This memo tracks a search: for TiCoSb (half-Heusler), what share of Co replaced by Ir brings the mean nearest-neighbour distance to 2.670 Å within 0.006 Å? Each run uses PET-OMat-S in UPET. The choice is restricted to the settings we can actually run, which are 0, 25, 50, 75 and 100 %.

First up is 75 %, giving 2.606 Å. This falls short of the target, but from one run the direction is unclear. A run at 50 % gives 2.589 Å. The last step went the wrong way, so the next run is on the other side, at 100 %. It gives 2.672 Å. That result is within the tolerance, which wraps up the search after three runs.